## Searching among crystals of two elements for a crystal with a chosen minimum direct gap

The search covers 11 crystals of two elements and looks for a minimum direct gap of 6.0 eV, allowing 0.2 eV. Candidates are calculated singly with TPSS, using VASP. Before these calculations, the crystal structures had been relaxed with a different method, PBE. Already known for every candidate, the mean atomic mass is given in the following table.

```
candidate       mean atomic mass (u)
KF (rock salt)                 29.05
Al2O3 (R-3c)                   20.39
Ta2O5 (Pmm2)                   63.13
RuGe (P2_13)                   86.85
WO3 (P4/nmm)                   57.96
ZnS (P6_3mc)                   48.72
SiO2 (P6_322)                  20.03
Si3N4 (Fd-3m)                  20.04
Ta2O5 (Pbam)                   63.13
Ta3N5 (Cmcm)                   76.61
SnS2 (Fd-3m)                   60.94
```

In earlier results for crystals of two elements, crystals whose mean atomic mass is higher mostly have a minimum direct gap that is smaller, which serves as a guide for the selection.

Starting the search, Ta3N5 is calculated first and gives 1.5 eV. This is too low, so the next candidate should have a lower mean atomic mass. The choice is Al2O3, whose mean atomic mass is 20.39 u, and it gives 6.0 eV. Since the result lies within the tolerance around the target of 6.0 eV, this crystal is the one sought, and the search is complete.